The target is a maximum zone-centre phonon frequency without LO shift of 105 cm⁻¹, within 20 cm⁻¹. The candidates are 11 crystals of space group R-3m. They are calculated one after the other with SevenNet-l3i5 in SevenNet.

The table lists the bulk modulus of each candidate from earlier calculations.

| candidate | bulk modulus (GPa) |
|---|---|
| GaInSb2 | 48.51 |
| Ti4AlW2Sn | 151.63 |
| LiAlTe2 | 36.38 |
| Hf5Al2C3 | 141.41 |
| KYF4 | 48.83 |
| Hg6Sb3As | 35.23 |
| AlGa4N5 | 220.04 |
| SrHfP2 | 82.24 |
| Al4CuRu | 93.03 |
| Zr2HfTi2N5 | 243.02 |
| Zr2NO | 226.17 |

For crystals of space group R-3m, bulk modulus and maximum zone-centre phonon frequency without LO shift mostly rise together in earlier results. A higher bulk modulus thus points to a higher maximum zone-centre phonon frequency without LO shift. This rule is limited to crystals of space group R-3m. The search begins with SrHfP2. The result is 304 cm⁻¹. The result is above the target, so we pick a crystal with a lower bulk modulus. This is Hg6Sb3As, with 35.23 GPa. It yields 91 cm⁻¹. The result matches the target within the tolerance. The search ends with this crystal after two runs.